The task is to find which of 9 crystals that contain germanium has a Fermi velocity of 6.48 ×10⁵ m/s, within 0.30 ×10⁵ m/s. The Fermi velocity is calculated for one candidate at a time, with PBEsol in SIESTA 5.4.2. The calculations use crystal structures that had already been relaxed with another method, r2SCAN. What we know beforehand is the mean atomic mass of every candidate, listed here:

```
candidate   structure  mean atomic mass (u)
Mo2SiGe          Cmmm                  73.2
Ti2SiGe          Cmmm                  49.1
W2SiGe           Cmmm                 117.1
V2GeC             R3m                  46.6
SiGe        NiAs type                  50.4
Ta2SiGe          Cmmm                 115.7
Au3Ge           Fm-3m                 165.9
Mn3Ge      Cu3Au type                  59.4
NbGe2          I4/mmm                  79.4
```

Among crystals that contain germanium, a higher mean atomic mass has mostly gone together with a higher Fermi velocity in earlier results. This trend, which we apply only within crystals that contain germanium, guides our choice.

Mn3Ge is calculated first, and its Fermi velocity is 1.43 ×10⁵ m/s. As this falls short, the next choice is W2SiGe, whose mean atomic mass of 117.1 u is higher, and its result is 6.59 ×10⁵ m/s. This crystal satisfies the target of 6.48 ×10⁵ m/s, which ends the search.